The Debye temperature of crystals that contain cadmium and the search for a set value

Goal: a Debye temperature of 300 K, within 3 K. Candidates: 12 crystals that contain cadmium. Method: PET-OMAD-S in UPET, one candidate per run.

From earlier calculations, the volume per atom of each candidate is known:

| candidate | volume per atom (Å³) |
|---|---|
| Cd3HgTeSe3 (P3m1) | 29.745 |
| Mg2ZnCdHg2Te6 (Pmn2_1) | 32.948 |
| Cd2HgSe3 (I-4m2) | 28.358 |
| Cd2SiGeAs2P2 (C2) | 22.859 |
| Zn2Cd2TeSe3 (R3m) | 26.615 |
| ZnCd2HgSe4 (P-4m2) | 26.763 |
| CdSnBiP (R3m) | 30.631 |
| Cd3HgS4 (Cm) | 24.885 |
| Cd2PCl (R3m) | 27.272 |
| Zn3CdTeSe2S (Cm) | 24.254 |
| CdBi2S4 (I-42d) | 25.736 |
| ZnCd4S5 (Cm) | 23.518 |

Earlier results for crystals that contain cadmium give a useful rule. A larger volume per atom mostly comes with a lower Debye temperature. So the volume per atom guides the choice.

1. We calculate CdBi2S4 first. It gives 204 K.
2. Too low. We move to a smaller volume per atom and pick Cd2SiGeAs2P2, whose volume per atom is 22.859 Å³. This gives 299 K.

That matches the target. The search stops here.